I am searching 9 crystals of space group R-3 for a band gap of 1.50 eV, within 0.10 eV, calculating one candidate at a time with LDA in GPAW 26.7.0. The crystal structures had been relaxed with r2SCAN before these calculations.

The table below gives the mean atomic mass of each candidate, which I already had.

```
candidate  mean atomic mass (u)
AlInS3                     47.6
CaTiO3                     27.2
ZnGeO3                     37.2
CaSnO3                     41.4
AlInSe3                    75.7
In6WO12                    56.0
VAgO3                      41.4
WSeO6                      44.9
Li2MgC2O6                  14.4
```

Previous results for crystals of space group R-3 link a higher mean atomic mass with a smaller band gap in most cases, and I choose the next candidate with that in mind.

First run: ZnGeO3, with a band gap of 2.37 eV.

The result is above the target, so I picked AlInS3, with a higher mean atomic mass of 47.6 u. Result: 1.21 eV.

The linear estimate from the last two results is a mean atomic mass of about 45.0 u. The closest remaining candidate is WSeO6, at 44.9 u, which gives 1.44 eV.

The result for WSeO6, 1.44 eV, is close enough to 1.50 eV. That took three runs.